## Adjustment of biaxial strain in the (001) plane to reach a set density for Si7C (Amm2)

This search determined the biaxial strain in the (001) plane at which the density of Si7C (Amm2) equalled 2.565 g/cm³ within 0.006 g/cm³, using PBE in VASP 6.6.1. Calculations could be carried out only at -3.6, -2.4, -1.2 and 0 %.

A first calculation at 0 % yielded 2.451 g/cm³. The result up to this point was too low. Because stretching a crystal usually lowers its density, the setting was changed to -2.4 %. This gave 2.527 g/cm³. A straight line through the last two runs reached the target at about -3.6 %. The nearest available setting, -3.6 %, gave 2.567 g/cm³. The result lay within the tolerance around the target of 2.565 g/cm³, so no further run was made.

The runs were entered in the following table in the order in which they were performed.

```
strain (%)  density (g/cm³)
0                     2.451
-2.4                  2.527
-3.6                  2.567
```